This entry records a search for the pressure at which Y2PF3 (Cmmm) has a minimum direct gap of 2.77 eV, to within 0.01 eV. All runs use GLLB-SC in GPAW 26.7.0. All calculations start from geometries relaxed with r2SCAN. The accessible settings are limited to 0, 2, 4 and 6 GPa, and the answer is therefore confined to these values.

At 0 GPa, the result was 2.93 eV. Because the first run was made at the extreme setting and its result was too high, the search can proceed in one direction only. The run at 4 GPa followed and gave 2.83 eV.

A linear estimate from the last two results places the target near 6.4 GPa. The run at 6 GPa, the closest setting available, gave 2.77 eV. The target is thus met within the tolerance, and the search concludes.